We search 12 crystals of three elements for an electronic permittivity of 4.94, within 0.30, calculating one candidate at a time with PBEsol in Quantum ESPRESSO. The structures we start from come out of an earlier relaxation with PBE, not with the method used here.

The table below collects the minimum direct gap of each candidate, as earlier calculations give it.

```
candidate         structure  minimum direct gap (eV)
Mg4HfN4               P-43m                    2.592
NaHO                   Cmcm                    2.757
ZrTiO4                I-4m2                    2.469
CaCN2                  R-3m                    4.296
Al3AsP2                P3m1                    2.251
TiSiC2                 P3m1                    1.307
AsH4F                P6_3mc                    4.983
CaZrO3     cubic perovskite                    3.573
LiNbO3                  R3m                    3.695
BaBrF                P4/nmm                    4.730
H4NF                 P6_3mc                    6.329
Li2ZrF6               P-31m                    6.755
```

For crystals of three elements, earlier results tell us something useful: when the minimum direct gap is larger, the electronic permittivity is mostly lower. So we let the minimum direct gap steer the search. We start with H4NF, and its electronic permittivity comes out at 1.78. Too low. We move to a smaller minimum direct gap and take AsH4F, whose minimum direct gap is 4.983 eV. It gives 1.65. Here AsH4F pulls us away from the target, contrary to what minimum direct gap suggests. So minimum direct gap is not all that matters, and we continue. Since we're below the target, we try CaZrO3, with its smaller minimum direct gap of 3.573 eV. It gives 4.70. That is the one we want, so we stop the search after three runs.